The task is to find the strain along [010] under uniaxial stress that puts the band gap of FeSbO4 (Cmmm) at 1.36 eV, with a tolerance of 0.01 eV. We calculate with rSCAN, using VASP. Before these calculations, the structures had been relaxed with r2SCAN. The available settings are -1.2, 0, +1.2 and +2.4 %. There are no runs at any other setting.

The first calculation, at 0 %, yields 1.43 eV. Too high, and one run alone gives no direction. At +1.2 % the result is 1.40 eV.

Draw a straight line through the last two points: it hits the target near +2.8 %. We take +2.4 %, the closest setting, and get 1.36 eV. That is close enough to 1.36 eV, within the tolerance, so the search ends after three runs.